The transverse speed of sound of crystals of three elements and the search for a target value

We want to find which of 12 crystals of three elements has a transverse speed of sound of 0.9 km/s, within 0.1 km/s. We calculate the transverse speed of sound for one candidate at a time with CHGNet 0.3.0 in the chgnet package. From earlier calculations, I already know the volume per atom of every candidate:

| candidate | volume per atom (Å³) |
|---|---|
| ScNiBi (half-Heusler) | 20.498 |
| MnNiSb (half-Heusler) | 17.309 |
| Rb2SnF6 (P-3m1) | 18.522 |
| AlIn3P4 (P-43m) | 24.491 |
| Zn2CdO3 (Cmc2_1) | 13.765 |
| Al3InP4 (P-43m) | 21.912 |
| W3MoO12 (Cm) | 14.505 |
| Mg2Cd3Te5 (I-4m2) | 35.469 |
| Na2NiF6 (Fm-3m) | 12.336 |
| WSiO4 (P-42_1m) | 10.100 |
| MgZn2O3 (P3m1) | 12.370 |
| HfRh3B (Pm-3m) | 14.067 |

To choose the next candidate, I rely on earlier results for crystals of three elements: those with a larger volume per atom mostly have a lower transverse speed of sound.

The search opens with HfRh3B, which gives 1.9 km/s. Since the last value is too high, the next candidate is AlIn3P4, with a larger volume per atom of 24.491 Å³. We obtain 1.4 km/s. A straight line through the last two results places the target at a volume per atom of about 34.915 Å³. Of the remaining candidates, Mg2Cd3Te5 comes closest (35.469 Å³), and it gives 0.9 km/s. This matches 0.9 km/s within the tolerance, so the search ends here after three runs.